### Identification of a crystal with a prescribed transverse speed of sound among crystals of three elements

A transverse speed of sound of 3.78 km/s, within 0.09 km/s, is sought among 11 crystals of three elements. For this purpose, the candidates are calculated individually with UPET 0.3.1 at the PET-OMAD-S level.

For each candidate, the mean nearest-neighbour distance has been obtained in earlier calculations. These values are collected in the table below.

```
candidate              mean nearest-neighbour distance (Å)
BaSr2Hg3 (P-3m1)                                    3.3872
RuAsS (P2_1/c)                                      2.3252
Si2SnC (Pmm2)                                       2.1126
In2Pt8P (P4/mmm)                                    2.6294
TiInAu (half-Heusler)                               2.7058
CaCd3O4 (Pm-3m)                                     2.3561
ScTi2B6 (R-3m)                                      1.9683
AlIn4Sb5 (R3m)                                      2.7709
ScNiBi (half-Heusler)                               2.6691
Pt2BrN (P-4m2)                                      2.1609
Zn4BeTe5 (I-4m2)                                    2.5770
```

The choice of the next candidate was guided by earlier results for crystals of three elements, according to which the transverse speed of sound mostly falls as the mean nearest-neighbour distance rises.

A first calculation is performed for AlIn4Sb5 and yields a transverse speed of sound of 1.99 km/s.

A crystal with a smaller mean nearest-neighbour distance is required because the result lies below the target. RuAsS, with a mean nearest-neighbour distance of 2.3252 Å, is calculated next and gives 3.74 km/s.

This is within the tolerance of the target, 3.78 km/s, and this crystal is therefore identified as the one sought. The search ended after two runs.